For Ca3Al2N4 (C2/c), the question is what strain along [001] under uniaxial stress gives a minimum direct gap of 2.44 eV, within 0.01 eV. Runs at different settings were calculated in Quantum ESPRESSO with PBE. Only a fixed set of settings is available for the runs, namely -2, -1, 0, +1 and +2 %.

A first run is made at 0 %, and it gives 2.54 eV. The result lies above the target, but with only one run it is not clear which way to move. A second run at +1 % gives 2.59 eV.

Drawing a straight line through the last two results puts the target at about −2.0 %. The closest available setting is −2 %, and there the value is 2.44 eV. This result is close enough to the target of 2.44 eV, and the search stops after three runs.